This search looks for the biaxial strain in the (0001) plane at which the density of CaZrO3 (P3m1) comes to 5.028 g/cm³, to within 0.008 g/cm³. LDA calculations, run in VASP 6.6.1. We can compute at -2, -1, 0, +1 and +2 %, and at no setting in between.

Starting at 0 %: 4.940 g/cm³. As stretching a crystal usually lowers its density, a value that is too low calls for a step toward -1 %. That run gives 4.984 g/cm³. The last two runs put the target at about -2.0 % on a straight line. The closest setting, -2 %, gives 5.032 g/cm³. The target is met within tolerance after three runs. No further runs.